Find, among 10 crystals of three elements, one with a maximum zone-centre phonon frequency without LO shift of 227.29 cm⁻¹ within 20.00 cm⁻¹. Each candidate is calculated in turn with PBEsol in GPAW.

Below, volume per atom for each candidate, taken from earlier calculations.

| candidate | volume per atom (Å³) |
|---|---|
| Li2GaAu (F-43m) | 14.7 |
| TaWN2 (P-6m2) | 10.3 |
| RbK3Se2 (P6/mmm) | 39.6 |
| SrCdF4 (R-3m) | 14.4 |
| Al2GaSb3 (P3m1) | 28.9 |
| Y4As2Te3 (P-6m2) | 30.1 |
| TiSi3Ge4 (P-43m) | 22.4 |
| Mg2GeO4 (P-3m1) | 11.1 |
| MgHg2S3 (I-4m2) | 24.5 |
| GeSnTe2 (Pm) | 28.9 |

Earlier results for crystals of three elements show that a larger volume per atom mostly goes with a lower maximum zone-centre phonon frequency without LO shift. This guides the choice.

The search begins with SrCdF4, giving 332.60 cm⁻¹.

This is too high, so a crystal with a larger volume per atom comes next: TiSi3Ge4, with a volume per atom of 22.4 Å³. It gives 366.47 cm⁻¹.

TiSi3Ge4 goes the wrong way, contrary to the rule of thumb. So volume per atom is not the whole story. We go on. Since the value is too high, Al2GaSb3 follows, its volume per atom being larger at 28.9 Å³. It yields 320.61 cm⁻¹.

Too high, so the next pick has a larger volume per atom: Y4As2Te3, 30.1 Å³, giving 217.24 cm⁻¹.

The search ends here: this crystal is the one sought, after four runs.